This example searches among 13 crystals of space group R32. The goal is a Debye temperature of 568 K, within 20 K. Each run calculates one candidate with r2SCAN in the unnamed plane-wave code.

For every candidate we already know the mean atomic mass. The table gives it.

| candidate | mean atomic mass (u) |
|---|---|
| AlGaO3 | 28.94 |
| Ti3Al2Mo3 | 60.68 |
| AlInO3 | 37.96 |
| ScGaO3 | 32.54 |
| ZnSnO3 | 46.42 |
| Nb3W5 | 149.74 |
| TaW2N3 | 98.44 |
| TaV2N3 | 54.14 |
| TaMo2N3 | 69.15 |
| Nb3Al2W3 | 110.53 |
| Ta2WN3 | 97.96 |
| ScAlO3 | 23.99 |
| Ta2VN3 | 75.81 |

Earlier results for crystals of space group R32 show that those with a higher mean atomic mass mostly have a lower Debye temperature. We use this to choose the next candidate. We start with AlGaO3. The result is 785 K. The result lies above the target. So we turn to Ta2VN3, which has a higher mean atomic mass of 75.81 u. Its value is 682 K. We are too high. A crystal with a higher mean atomic mass should help. TaW2N3 has 98.44 u and gives 541 K. Fit a straight line to the last two results. The target then lies at a mean atomic mass of roughly 94.11 u. So we take Ta2WN3, whose mean atomic mass is 97.96 u. It gives 566 K. This is the crystal sought. We found it after four runs.